Finding a crystal with a given formation energy among crystals that contain yttrium

The task is to find, among 11 crystals that contain yttrium, one with a formation energy of -1.54 eV/atom, within 0.05 eV/atom. Candidates are calculated one after another with PET-OMAD-S in UPET. Each candidate is listed with its mean atomic mass, which is known beforehand.

| candidate | structure | mean atomic mass (u) |
|---|---|---|
| YAg2PS4 | C2/m | 58.0 |
| YMg2SbC | P4/mmm | 54.3 |
| Y2Sc3Al3InN9 | P31m | 35.3 |
| Y2C | R-3m | 63.3 |
| YZn4Au | P6/mmm | 91.2 |
| YSc4InN6 | Pm | 39.0 |
| Y2ScAlN4 | R-3m | 38.2 |
| YScAl2N4 | R-3m | 30.5 |
| YScAl2Ga2N6 | Pmm2 | 34.3 |
| YScInN3 | P-3m1 | 48.5 |
| Y2AgAu | Heusler | 120.7 |

The choice is guided by earlier results for crystals that contain yttrium, in which a higher mean atomic mass mostly goes with a higher formation energy.

1. We start with Y2C, which gives -0.33 eV/atom.
2. Since the result is above the target, the next candidate should have a lower mean atomic mass. We choose YScAl2N4 (30.5 u), which gives -1.51 eV/atom.

This matches the target of -1.54 eV/atom within the tolerance, so this crystal is the one we were looking for, found after two runs.